## Screening crystals that contain tungsten for a target density of states near the Fermi level

This search covers 10 crystals that contain tungsten. We seek a density of states near the Fermi level of 0.309 states/eV per atom within 0.010 states/eV per atom. Each candidate is calculated in turn with WC in GPAW. The structures come from an earlier relaxation with PBEsol. Below, each candidate appears with its known mean atomic mass.

\begin{tabular}{lrr}
\hline
candidate & structure & mean atomic mass (u) \\
\hline
HfTa3WC5 & Imm2 & 96.5 \\
WO2 & rutile & 71.9 \\
LuWAs3 & R-3c & 116.7 \\
W3Mo & Cmmm & 161.9 \\
TaNbW2 & P4mm & 160.4 \\
Sr2CuWO6 & Fm-3m & 51.9 \\
NbW3 & Cmmm & 161.1 \\
WMoN & I4\_1md & 97.9 \\
TaW2CN2 & P3m1 & 98.1 \\
TiW3 & Cmmm & 149.8 \\
\hline
\end{tabular}

For crystals that contain tungsten, mean atomic mass and density of states near the Fermi level mostly rise together in earlier results. A higher mean atomic mass therefore suggests a higher density of states near the Fermi level.

For NbW3, the first candidate, the density of states near the Fermi level is 0.407 states/eV per atom. Since the value is too high, we try TaNbW2. Its mean atomic mass of 160.4 u is lower. The result is 0.596 states/eV per atom. The result for TaNbW2 moved away from the target, against the rule of thumb. So mean atomic mass is not all that counts. The search goes on. Since the value is too high, we try TaW2CN2. Its mean atomic mass of 98.1 u is lower. The result is 0.311 states/eV per atom. The result is close enough to 0.309 states/eV per atom, so this is the crystal looked for.